**Picking from films that contain aluminium the crystal closest to a target work function**

Which of these 10 films that contain aluminium has a work function of 3.83 eV, within 0.05 eV? We find out by calculating one candidate after another with PBE in GPAW.

Here is the mean nearest-neighbour distance of each candidate, known from earlier calculations:

```json
[
  {"candidate": "AlIn(101)", "crystal structure": "P4/mmm", "film": "10.3 Å", "mean nearest-neighbour distance (Å)": 2.92},
  {"candidate": "Al3Ga(100)", "crystal structure": "P2_1/m", "film": "6.6 Å", "mean nearest-neighbour distance (Å)": 2.84},
  {"candidate": "Ti2AlCu(110)", "crystal structure": "Pmmm", "film": "4.7 Å", "mean nearest-neighbour distance (Å)": 2.60},
  {"candidate": "TiAl4Cu(010)", "crystal structure": "Amm2", "film": "5.9 Å", "mean nearest-neighbour distance (Å)": 2.68},
  {"candidate": "ZrAl(11-20)", "crystal structure": "WC type", "film": "10.8 Å", "mean nearest-neighbour distance (Å)": 2.87},
  {"candidate": "Sc2Al5(11-20)", "crystal structure": "–", "film": "10 Å, Sc at the surface", "mean nearest-neighbour distance (Å)": 2.78},
  {"candidate": "AlGeAsSe(110)", "crystal structure": "P4/mmm", "film": "13.7 Å", "mean nearest-neighbour distance (Å)": 2.64},
  {"candidate": "AlGa2SbAs2(010)", "crystal structure": "Imm2", "film": "6.3 Å", "mean nearest-neighbour distance (Å)": 2.52},
  {"candidate": "Al3CuAg(11-20)", "crystal structure": "P3m1", "film": "8.5 Å", "mean nearest-neighbour distance (Å)": 2.56},
  {"candidate": "Ti2Al3Ru5(110)", "crystal structure": "–", "film": "11 Å, Ti at the surface", "mean nearest-neighbour distance (Å)": 2.58}
]
```

The choice is guided by earlier results for films that contain aluminium, in which a larger mean nearest-neighbour distance mostly meant a smaller work function.

Ti2Al3Ru5(110) first. Its work function is 4.70 eV.

Too high, so we go to a larger mean nearest-neighbour distance: Al3Ga(100) (2.84 Å), which gives 4.21 eV.

The result is above the target, so we move to a larger mean nearest-neighbour distance. AlIn(101) has 2.92 Å and gives 3.85 eV.

So AlIn(101) is the answer, with 3.85 eV. We needed three runs.